## Dependence of the minimum direct gap of Zn4TeSe2S (Pm) on biaxial strain in the (010) plane

The question addressed was at what biaxial strain in the (010) plane the minimum direct gap of Zn4TeSe2S (Pm) would be 1.39 eV, with a tolerance of 0.02 eV. It was answered by a series of rSCAN calculations in GPAW. The atomic positions and cell shapes were taken from an earlier relaxation with PBEsol. No settings other than -1.5, -0.75, 0, +0.75 and +1.5 % could be used for the runs.

At 0 %, the initial calculation yielded 1.31 eV. This was lower than the target. A single result did not show in which direction to move, so the calculation was repeated at +0.75 %, which gave 1.21 eV. A linear estimate from the last two runs placed the target near -0.60 %. The run was made at the closest available setting, -0.75 %, and gave 1.40 eV. As this was within the tolerance, the search stopped at that point.

The table below lists each of these runs in the order in which it was performed.

| strain (%) | minimum direct gap (eV) |
|---|---|
| 0 | 1.31 |
| 0.75 | 1.21 |
| -0.75 | 1.40 |